### Finding the pressure that gives Hf3Ti2Nb2C7 (Imm2) a desired lattice parameter c

We want to find the pressure at which Hf3Ti2Nb2C7 (Imm2) has a lattice parameter c of 22.015 Å, to within 0.030 Å, using PET-MAD-S 1.6 calculations in UPET. Calculations are available only at the following settings: 0, 5, 10 and 20 GPa.

Starting at 5 GPa, the result is 22.144 Å. With the result too high, we can rely on a simple physical fact: pressure usually shortens the lattice parameters. The setting that this suggests next is 10 GPa, and it gives 22.009 Å. With that, the target is met within the tolerance, and the search ends. Exactly 22.015 Å would correspond, by interpolation between the runs, to about 9.78 GPa.